Using UPET with PET-OMat-S, the shear modulus is calculated for one candidate at a time, to find which of 8 crystals of space group Pca2_1 has a value of 44.4 GPa, within 3.0 GPa.

The table below lists the mean nearest-neighbour distance of each candidate, taken from earlier calculations.

| candidate | mean nearest-neighbour distance (Å) |
|---|---|
| NiBiP | 2.41 |
| ZrO2 | 2.08 |
| MgZnSe2 | 2.51 |
| HfO2 | 2.07 |
| MnPBr | 2.32 |
| HfS2 | 2.53 |
| Al2SbAs | 2.54 |
| HfSe2 | 2.65 |

Earlier results for crystals of space group Pca2_1 show that those with a larger mean nearest-neighbour distance mostly have a lower value of the shear modulus. This was used to guide the choice of candidates.

The first candidate is MgZnSe2, and its shear modulus comes out as 20.2 GPa. Since the result is below the target, a crystal with a smaller mean nearest-neighbour distance is chosen next. This is MnPBr, whose mean nearest-neighbour distance is 2.32 Å, and it gives 41.6 GPa. This is within the tolerance of the target, so this crystal is the one that was looked for.